The question is which of 11 films that contain nitrogen has an ionisation energy of 4.9 eV, within 0.1 eV. The ionisation energy is calculated with PBE in VASP 6.6.1, one candidate at a time.

Earlier calculations already give the band gap of every candidate. They are listed below.

| candidate | crystal structure | film | band gap (eV) |
|---|---|---|---|
| Sc2Al3N5(11-20) | – | 8 Å, Sc at the surface | 1.92 |
| AlGaAsN(11-20) | P3m1 | 5.3 Å | 0.81 |
| GaInN2(010) | Pmc2_1 | 5.9 Å | 0.86 |
| ScB2N3(110) | C2/m | 7.6 Å | 2.15 |
| Sc2GaN3(010) | Immm | 4.5 Å | 1.35 |
| AlIn2N3(100) | Cmc2_1 | 15.4 Å | 0.77 |
| GaN(110) | zinc blende | 6.4 Å | 1.51 |
| Y2ScAlN4(11-20) | R3m | 8.2 Å | 0.66 |
| AlN(11-20) | – | 11 Å, Al at the surface | 2.94 |
| Y2ScInN4(100) | I4/mmm | 11.9 Å | 0.34 |
| BN(110) | zinc blende | 7.7 Å | 2.44 |

In earlier results for films that contain nitrogen, the ionisation energy was mostly higher where the band gap was larger. I took this as the guide for the search.

1. I started with Sc2GaN3(010). Its ionisation energy comes out as 4.0 eV.
2. Below the target. ScB2N3(110) has a larger band gap, 2.15 eV, and gives 4.9 eV.

That meets the target of 4.9 eV, and the search stops after two runs.